Longitudinal speed of sound among crystals of space group P3m1

Our aim was to find a candidate among 10 crystals of space group P3m1 with a longitudinal speed of sound within 0.08 km/s of 5.05 km/s. The calculations were done one crystal at a time in the unnamed plane-wave code with PBE. From earlier calculations we already know the mean nearest-neighbour distance for every candidate. These values are shown here:

| candidate | mean nearest-neighbour distance (Å) |
|---|---|
| Zn6TeSe5 | 2.4975 |
| GaIn2Sb2P | 2.6487 |
| LiInTeSe | 2.8786 |
| Ga3AsP2 | 2.3989 |
| CaTiTeO2 | 2.2195 |
| Al2AsP | 2.4123 |
| Zn3TeS2 | 2.4013 |
| GaIn2Sb2As | 2.6950 |
| GaIn2Sb2N | 2.4480 |
| AlIn2Sb2P | 2.6485 |

To pick candidates, we used a trend from earlier results for crystals of space group P3m1. There, a larger mean nearest-neighbour distance mostly comes with a lower longitudinal speed of sound.

1. We started with AlIn2Sb2P, which gives 4.07 km/s.
2. The result is too low. GaIn2Sb2N, with a mean nearest-neighbour distance of 2.4480 Å, is a candidate with a smaller mean nearest-neighbour distance, and it gives 3.60 km/s.
3. For GaIn2Sb2N, the result moved away from the target, against the rule of thumb, so the mean nearest-neighbour distance is not all that counts. We carried on with the search. To bring the value up, we pick a crystal with a smaller mean nearest-neighbour distance: CaTiTeO2, at 2.2195 Å. This gives 5.02 km/s.

So the answer is CaTiTeO2, with a value of 5.02 km/s. Getting there took three runs.